Target: a uniaxial stress of -0.6 GPa for CaTaO3 (cubic perovskite), within 0.1 GPa. Setting: strain along [110] under uniaxial stress. Method: SevenNet-l3i5 in SevenNet. Calculations are available only at -1.5, -0.75, +0.75 and +1.5 %.

The first run, at +1.5 %, gives 1.2 GPa.

So far the value is too high. The next setting is +0.75 %, chosen because more stretching needs more tensile stress. It gives 0.6 GPa.

The last two runs suggest, by a straight line, about -0.75 %. The closest setting we can use is -0.75 %. It yields -0.6 GPa.

The tolerance is met, and the search ends here.